**SiGe (P3m1): density against strain along [11-20] under uniaxial stress**

Which strain along [11-20] under uniaxial stress brings the density of SiGe (P3m1) to 3.730 g/cm³? We accept results within 0.004 g/cm³. Each run is done with VASP 6.6.1 at the PBE level. Only the settings 0, +1.2, +2.4 and +3.6 % are available for runs.

The first run, at 0 %, gives 3.785 g/cm³. So far the result is too high. From physics, stretching a crystal usually lowers its density. The next setting is chosen on the side this points to. +2.4 % gives 3.729 g/cm³. That is within the tolerance of the target. The search ends here. If exactly 3.730 g/cm³ is needed, interpolation points to about +2.36 %.